## Search over thickness of a film with (10-10) faces for a chosen density of states near the Fermi level of PdPtSi (P-62m)

For PdPtSi (P-62m), the thickness of a film with (10-10) faces that gives a density of states near the Fermi level of 0.423 states/eV per atom, within 0.010 states/eV per atom, is sought with PBEsol calculations in CP2K 2026.2. Runs can be made at 5.6, 11.1, 16.7 and 22.2 Å and at no other settings.

A first calculation at 22.2 Å yields 0.216 states/eV per atom. The first run sat at the edge of the settings and fell short. Only one side is left to try. 16.7 Å comes next and yields 0.233 states/eV per atom. The step helped but fell short. A run further on, at 5.6 Å, yields 0.422 states/eV per atom. The result lies within tolerance, and the search is complete after three runs.